Crystals of two elements screened for maximum zone-centre phonon frequency without LO shift

Target: a maximum zone-centre phonon frequency without LO shift of 305.78 cm⁻¹, within 5.00 cm⁻¹. Candidates: 8 crystals of two elements. Method: bond-order in LAMMPS, one candidate per run. The table below gives the mean atomic mass for each candidate.

| candidate | structure | mean atomic mass (u) |
|---|---|---|
| CdSe | wurtzite | 95.69 |
| GaAs | zinc blende | 72.32 |
| CdSe | zinc blende | 95.69 |
| ZnTe | wurtzite | 96.49 |
| ZnTe | zinc blende | 96.49 |
| CdTe | zinc blende | 120.00 |
| GaAs | wurtzite | 72.32 |
| CdTe | wurtzite | 120.00 |

Earlier results for crystals of two elements show that those with a higher mean atomic mass mostly have a lower maximum zone-centre phonon frequency without LO shift. This guides the choice of candidates. Starting with CdSe (wurtzite), the result is 227.76 cm⁻¹. Too low. Moving to a lower mean atomic mass, the next run is GaAs (zinc blende) (mean atomic mass 72.32 u), with a result of 305.46 cm⁻¹. This meets the target of 305.78 cm⁻¹, so the search ends with this crystal after two runs.